Worked example: finding the thickness of a film with (100) faces at which Ga2AsP (P-4m2) reaches a chosen electron affinity

Let us find the thickness of a film with (100) faces at which Ga2AsP (P-4m2) reaches an electron affinity of 4.998 eV, to within 0.040 eV. We try settings one at a time, calculating each with Quantum ESPRESSO at the PBEsol level. For this exercise, a calculation can be done at 5.9, 9.8, 13.7 and 17.7 Å, but not in between or beyond these values.

Our first try is at 17.7 Å, and it comes out at 4.221 eV.

We began at one end of the range and got a value below the target. The search can only continue in one direction now. Trying 13.7 Å gives 4.337 eV.

That step helped but fell short. Going on to 5.9 Å gives 4.971 eV.

That is within the tolerance of the target, so no further runs are needed.